The question is at which biaxial strain in the (0001) plane the in-plane stress of GaInAsP (R3m) reaches 0.6 GPa, within 0.1 GPa. It is answered by PBE calculations in VASP. Only the settings -1, -0.5, +0.5 and +1 % can be used for the runs.

First, -1 % is tried. This gives -1.4 GPa. It is known that more stretching needs more tensile stress. With the current value too low, the search was therefore moved to -0.5 %, which gave -0.7 GPa. A straight line through the last two runs reaches the target at about +0.43 %. The nearest available setting, +0.5 %, gives 0.6 GPa. Since the tolerance is satisfied, the search stops at this point, after three runs.

For reference, all runs are collected below in the order in which they were made.

| strain (%) | in-plane stress (GPa) |
|---|---|
| -1 | -1.4 |
| -0.5 | -0.7 |
| 0.5 | 0.6 |